A survey of films with (110) faces for a chosen surface energy

To find which of 9 films with (110) faces reaches a surface energy of 0.249 J/m² within 0.060 J/m², the candidates are calculated one after another with UPET 0.3.1 at the PET-OMat-S+D3(BJ) level.

Previous calculations have established the mean nearest-neighbour distance for each candidate, and the table that follows gathers these results.

| candidate | crystal structure | film | mean nearest-neighbour distance (Å) |
|---|---|---|---|
| MgSnAs2(110) | I-42d | 8.7 Å | 2.5925 |
| Si2N2O(110) | Cmc2_1 | 9.4 Å | 1.6570 |
| HfSiO4(110) | I4_1/amd | 11.7 Å | 1.7197 |
| NaI(110) | rock salt | 6.8 Å | 3.1394 |
| SiO2(110) | rutile | 8.9 Å | 1.7397 |
| AlCuTe2(110) | I-42d | 6.4 Å | 2.5631 |
| Hf2InPt2Sb(110) | I-42d | 4.5 Å | 2.6517 |
| RbBr(110) | CsCl type | 8.6 Å | 3.5474 |
| ZnSiAs2(110) | I-42d | 4.0 Å | 2.3297 |

Among films with (110) faces, earlier results indicate that a larger mean nearest-neighbour distance mostly goes together with a lower surface energy, which served as a guide in selecting the next candidate.

1. The search starts with AlCuTe2(110), for which the calculation gives 0.515 J/m².
2. As the result exceeds the target, the search turns to a crystal with a larger mean nearest-neighbour distance, namely Hf2InPt2Sb(110) (2.6517 Å), and obtains 1.860 J/m².
3. The result for Hf2InPt2Sb(110) has moved away from the target, contrary to the rule of thumb, so the mean nearest-neighbour distance is evidently not all that matters. Because the last value is too high, RbBr(110) is chosen next for its larger mean nearest-neighbour distance of 3.5474 Å, yielding 0.256 J/m².

As this result meets the target within the tolerance, this crystal is the one being looked for, and the search was complete after three runs.